The aim here is to find the biaxial strain in the (110) plane at which AlRu (CsCl type) attains a strain normal to the plane of -0.62 %, to within 0.10 %. The answer comes from calculations with r2SCAN, run in the unnamed code. Calculations are available only at the following settings: -1.6, -0.8, +0.8 and +1.6 %.

At +1.6 %, the starting point, the calculation returns -1.08 %. It is well established that a crystal that is stretched in a plane usually gets thinner across it. As the current result was too low, the setting -0.8 % was the sensible next choice, and it returned 0.56 %.

The two latest results, joined by a straight line, suggest about +0.93 %. At +0.8 %, the closest available value, the calculation gives -0.55 %. The value is acceptably close to -0.62 %, and no further runs are required.

The table below lists every run described above, in the order in which the runs were carried out.

<table>
<tr><th>strain (%)</th><th>normal strain (%)</th></tr>
<tr><td>1.6</td><td>-1.08</td></tr>
<tr><td>-0.8</td><td>0.56</td></tr>
<tr><td>0.8</td><td>-0.55</td></tr>
</table>